# Screening crystals that contain nitrogen by shear modulus

This part of the data set looks for a crystal among 12 crystals that contain nitrogen whose shear modulus is 276.44 GPa, to within 5.00 GPa. Candidates are calculated one after the other with rVV10 in the unnamed code. Earlier calculations give the volume per atom of each candidate, and these values are listed in the following table.

| candidate | volume per atom (Å³) |
|---|---|
| AsPN2F4 (Cm) | 14.403 |
| InBPN (P-6m2) | 18.212 |
| BN (P-6m2) | 9.086 |
| H2SeC4N (P2_1/c) | 12.266 |
| AlB5N6 (P-62m) | 9.845 |
| ThN (rock salt) | 17.744 |
| H2C9S2I2N2 (P-1) | 15.732 |
| SnH22C16Br6N2F2 (P-1) | 12.283 |
| B6PN5 (R32) | 10.518 |
| LiC2N3 (Cmcm) | 11.194 |
| BN (rock salt) | 5.490 |
| AlGa2B2N5 (Imm2) | 9.110 |

In earlier results for crystals that contain nitrogen, a lower shear modulus mostly appears together with a larger volume per atom, and the search used this relation to decide which candidates to calculate.

1. A first calculation, for BN (P-6m2), returns 92.80 GPa.
2. Being below the target, this calls for a smaller volume per atom. The next candidate is therefore BN (rock salt), whose volume per atom of 5.490 Å³ leads to 276.84 GPa.

This crystal is the one that was looked for, and the search stopped here.